This search looks for the uniaxial strain along x that brings the volume per atom of Ti (hcp) to 15.96 Å³ within 0.03 Å³. All runs use LDA in the unnamed code. The available settings were limited to -3, -2.5, -2, -1.5, -1, -0.5, 0, +0.5, +1, +1.5, +2 and +3 %.

A first run is made at 0 % and gives 16.12 Å³. The value so far is too high. Since stretching a crystal usually gives it more volume, the next setting is -1.5 %, which gives 15.88 Å³. Linear estimation from the last two runs gives about -1.00 %. At -1 %, the closest setting available, the result is 15.96 Å³. Here the target of 15.96 Å³ is met within the tolerance, after three runs in total.

For reference, each run described above appears in the following table, in order of execution.

```
strain (%)  volume per atom (Å³)
0                          16.12
-1.5                       15.88
-1                         15.96
```